For Mn3Ge (P6_3/mmc), the Sommerfeld coefficient depends on the pressure. Runs with PBEsol+DMFT in w2dynamics 1.1.5 on the bands of Quantum ESPRESSO 7.5 find the pressure that gives 15.5 mJ/(K²·mol of atoms), within 0.3 mJ/(K²·mol of atoms). These calculations start from structures relaxed with another method, PBEsol. The DMFT results are for the paramagnetic state at 600 K. Only the settings 0, 4, 8, 12 and 16 GPa can be computed.

First run at 0 GPa. Result: 19.1 mJ/(K²·mol of atoms).

The first run used a setting at one end of the range. Its value was too high. Only settings on one side remain. The next run uses 4 GPa. It gives 17.1 mJ/(K²·mol of atoms).

A linear estimate from the last two runs gives about 7.2 GPa. The run is made at 8 GPa, the nearest setting. Result: 15.5 mJ/(K²·mol of atoms).

The result is close enough to the target. No further run is needed.